Among 13 crystals of space group P4/mmm, which one has a formation energy of -2.6244 eV/atom, within 0.1000 eV/atom? I find out with RPBE calculations in SIESTA 5.4.2, one crystal at a time.

From earlier calculations I already know the mean nearest-neighbour distance of every candidate:

```
candidate  mean nearest-neighbour distance (Å)
CaTi2PbO6                                2.129
Nb4Cu3Ir                                 2.782
WMo                                      2.760
YScN2                                    2.377
BaHfSO2                                  2.403
HfNbN2                                   2.255
RhW                                      2.768
Cs2TaNbO6                                2.254
Sr2HfTiO6                                2.167
Re2MoO9                                  1.887
ZrNbN2                                   2.267
TiPbSO2                                  2.273
TiNbN2                                   2.186
```

For crystals of space group P4/mmm, a larger mean nearest-neighbour distance has mostly gone with a higher formation energy in earlier results, and this guides my choice. For Nb4Cu3Ir, the first candidate, I get a formation energy of -0.0733 eV/atom. I need a lower value, so I go to a crystal with a smaller mean nearest-neighbour distance. For CaTi2PbO6, with 2.129 Å, I get -2.6344 eV/atom. With this result I have found the crystal I was looking for.